## Screening crystals of four elements for a target maximum zone-centre phonon frequency without LO shift

This workflow searches 9 crystals of four elements for a maximum zone-centre phonon frequency without LO shift of 318.50 cm⁻¹, accepting results within 20.00 cm⁻¹. Each candidate is calculated in turn with SevenNet-l3i5 in SevenNet.

For reference, the table below lists the volume per atom of every candidate, taken from earlier calculations.

```
candidate,structure,volume per atom (Å³)
Mg4TeSeS2,P3m1,26.6
ZnAlFe2Co4,P4/nmm,11.8
RbLaZr2S6,P4/mmm,25.2
ZrAl2PbO6,P-3m1,12.6
Zn5Hg2SeS6,R3m,22.5
ZnAl2PbO6,P-6m2,11.9
TaMo2C2N,P-3m1,10.8
MgAlHC,P4/mmm,9.6
MgZn3SnO6,R3m,12.3
```

For crystals of four elements, earlier calculations indicate that a lower maximum zone-centre phonon frequency without LO shift mostly accompanies a larger volume per atom. The candidates are ranked accordingly. The first candidate is MgZn3SnO6, with a calculated maximum zone-centre phonon frequency without LO shift of 541.13 cm⁻¹. Too high. The next choice is Zn5Hg2SeS6, whose volume per atom of 22.5 Å³ is larger, and it yields 316.10 cm⁻¹. This crystal meets the target of 318.50 cm⁻¹, which concludes the search after two runs.